We look for the share of Ga replaced by Al at which Ga4BAs5 (R3m) has a lattice parameter a of 3.942 Å, within 0.003 Å. The runs use GFN1-xTB in tblite. Admissible settings: 0, 25, 62.5 and 75 %. No intermediate values can be computed.

A first calculation at 62.5 % returns 3.952 Å. Too high, direction unknown. Second run at 25 %: 3.989 Å. A straight line through the last two runs reaches the target at about 73 %. The nearest available setting is 75 %, which gives 3.943 Å. The tolerance is met, so no further run is needed.